### A search among crystals of space group Pm that contain phosphorus for a given effective hole mass

This search looks among 11 crystals of space group Pm that contain phosphorus for one with an effective hole mass of 0.414 mₑ, within 0.008 mₑ. Candidates are calculated one by one with PBEsol in the unnamed plane-wave code.

We start from known values of the minimum direct gap. Earlier calculations give them for all candidates, as listed below.

```
candidate,minimum direct gap (eV)
TaNbP2O10,2.0
Al2Ga4As3P3,1.2
AlGaAsP,1.3
Al7GaP8,1.7
Ga7BP8,0.9
Al3Ga2InP6,1.4
Al3GaSb2AsP,0.7
Al2AsP,1.3
AlGaSbP,0.4
Al2Ga4SbP5,0.5
Al4Ga4As5P3,1.0
```

Earlier results for crystals of space group Pm that contain phosphorus show a trend. Those with a larger minimum direct gap mostly have a larger effective hole mass. We use this to guide the choice.

First, Al3GaSb2AsP is calculated. The result is 0.224 mₑ. The value falls short of the target. Al4Ga4As5P3, whose minimum direct gap is larger at 1.0 eV, is calculated next. It gives 0.231 mₑ. Since the value is too low, we move to a larger minimum direct gap. The candidate is Al2Ga4As3P3 (1.2 eV), which gives 0.172 mₑ. Al2Ga4As3P3 does not follow the rule of thumb. Its result lies further from the target, which shows that the minimum direct gap is not all that counts. The search continues. Since the value is too low, we move to a larger minimum direct gap. The candidate is Al3Ga2InP6 (1.4 eV), which gives 0.297 mₑ. A linear estimate from the last two results gives a minimum direct gap of about 1.6 eV. The closest remaining candidate is Al7GaP8, at 1.7 eV. It gives 0.415 mₑ. The value fits the target within the tolerance. The search ends after five runs.